We want to find, among 12 films that contain sulfur, a crystal with an electron affinity of 3.175 eV, allowing 0.100 eV either way. The electron affinity is calculated one candidate after another with PBEsol in CP2K. Earlier calculations give the band gap of each candidate, as listed in the table below.

| candidate | crystal structure | film | band gap (eV) |
|---|---|---|---|
| SnPbSeS(11-20) | R3m | 6.4 Å | 0.27 |
| Rh2S3(0001) | R-3c | 10.6 Å | 0.37 |
| SnPbTeS(100) | Pmmn | 4.4 Å | 0.87 |
| CsCSN(100) | Pnma | 12.3 Å | 4.21 |
| LaYS3(11-20) | P3m1 | 9.0 Å | 2.13 |
| RbYS2(11-20) | R-3m | 4.1 Å | 2.93 |
| BaSrSn2S4(010) | – | 12 Å, Sr at the surface | 1.61 |
| BaSn2PbS4(010) | – | 12 Å, Pb at the surface | 1.57 |
| La5Bi5S2O18(001) | – | 10 Å, S at the surface | 0.19 |
| TaCuS3(001) | Pnma | 17.5 Å | 0.30 |
| Zn5TeSe2S2(010) | Imm2 | 4.0 Å | 1.94 |
| Hg3Te2S(11-20) | P3m1 | 4.5 Å | 1.34 |

For films that contain sulfur, earlier results indicate that band gap and electron affinity mostly run against each other. A larger band gap tends to mean a smaller value of electron affinity, and we let this steer the search. We start with TaCuS3(001), for which the calculation gives 5.320 eV. Since the result is too high, we choose LaYS3(11-20), whose band gap of 2.13 eV is larger. The calculation gives 2.721 eV. The straight line through the two latest results meets the target at a band gap of about 1.81 eV. Among the remaining crystals Zn5TeSe2S2(010), with 1.94 eV, is closest, and its result is 3.164 eV. We have therefore found the crystal we were looking for, after three runs in total.